Which of 16 crystals that contain nickel has a density of states near the Fermi level of 0.65 states/eV per atom, within 0.04 states/eV per atom? To answer this, we calculate the density of states near the Fermi level of one candidate after another with PBEsol in GPAW.

Earlier work has established the volume per atom of all candidates. The values are as follows.

| candidate | volume per atom (Å³) |
|---|---|
| CoNi2 (CdI2 type) | 10.45 |
| AlCoNiPt (Pmmm) | 12.28 |
| MgZnNi2 (Heusler) | 12.33 |
| NiCuIr (P3m1) | 12.24 |
| NiCu2Ag3Bi2 (R3m) | 17.40 |
| AlNi (P4/nmm) | 12.34 |
| ZrNi2Sn (Heusler) | 15.06 |
| FeNiF4 (Cmmm) | 11.54 |
| ZrNiSiGe (Pm) | 15.40 |
| TiNiSi2 (P4/mmm) | 12.48 |
| NiPd4PtSi3 (Pm) | 13.62 |
| Ti2NiSi (I-4m2) | 13.57 |
| Co3Ni2Ru (Pmmm) | 11.00 |
| NiRuGe2 (P4/mmm) | 13.02 |
| Ni3Si5Sb (P3m1) | 14.60 |
| InNi2 (P6_3/mmc) | 13.42 |

Since earlier results for crystals that contain nickel show that a larger volume per atom mostly accompanies a lower density of states near the Fermi level, we let the volume per atom guide the choice.

The first candidate is NiPd4PtSi3. Its density of states near the Fermi level comes out as 0.24 states/eV per atom. Since the value is too low, the next candidate should have a smaller volume per atom. We choose FeNiF4 (11.54 Å³), which gives 0.63 states/eV per atom. This meets the requirement, and the search is complete after two runs.